We seek the pressure at which YAlO3 (cubic perovskite) has a lattice parameter a of 3.60 Å. A deviation of 0.01 Å is accepted. The lattice parameter a is calculated with LDA, using GPAW 26.7.0. The choice of setting is limited. A run can be made at 0, 5, 10 and 15 GPa only.

We begin at 0 GPa. The result is 3.65 Å. So far the result is too high. It is known that pressure usually shortens the lattice parameters. The search therefore moves to 5 GPa. The value there is 3.62 Å. The last two runs define a straight line. It meets the target at roughly 8.3 GPa. The closest setting available is 10 GPa, with a result of 3.60 Å. This is within the tolerance. No further run is needed.